Selection by band gap from crystals of three elements

For 14 crystals of three elements I look for a band gap of 0.915 eV, allowing 0.100 eV. The band gap is calculated in VASP with PBEsol+D3(BJ), one candidate after another.

Earlier calculations give the following values of mean nearest-neighbour distance for the candidates.

| candidate | mean nearest-neighbour distance (Å) |
|---|---|
| Cd4Te3S (P-43m) | 2.627 |
| AlGa2As3 (P3m1) | 2.429 |
| In4SbAs3 (P-43m) | 2.643 |
| SiGeO4 (I4_1md) | 1.788 |
| SrSnO3 (Pnma) | 2.143 |
| SiGe2Pb3 (P3m1) | 2.695 |
| Al5InN6 (P31m) | 1.897 |
| ZnSiN2 (P-6m2) | 1.799 |
| Al4As3P (Amm2) | 2.397 |
| Ca3SeC (Pm-3m) | 2.608 |
| BeGeAs2 (I-42d) | 2.269 |
| GeSnO4 (Cmmm) | 1.931 |
| Si2PbC3 (Imm2) | 1.927 |
| ZnCdO2 (P4/mmm) | 2.243 |

For crystals of three elements, earlier results show that a smaller band gap mostly comes with a larger mean nearest-neighbour distance. This guides my choice among the candidates.

1. For Cd4Te3S, the first candidate, the result is 0.598 eV.
2. The result stays under the target, so the next candidate should have a smaller mean nearest-neighbour distance. For Ca3SeC, with 2.608 Å, I get 0.000 eV.
3. The result for Ca3SeC moved away from the target, against the rule of thumb, so mean nearest-neighbour distance is not all that counts. I continue the search. Since the result lies below the target, I choose a candidate with a smaller mean nearest-neighbour distance. It is BeGeAs2 (2.269 Å), and the result is 0.472 eV.
4. A linear estimate from the last two results places the target near a mean nearest-neighbour distance of 1.951 Å. The closest remaining candidate is GeSnO4 (1.931 Å). It gives 0.970 eV.

With this result the crystal matches the target, and I stop.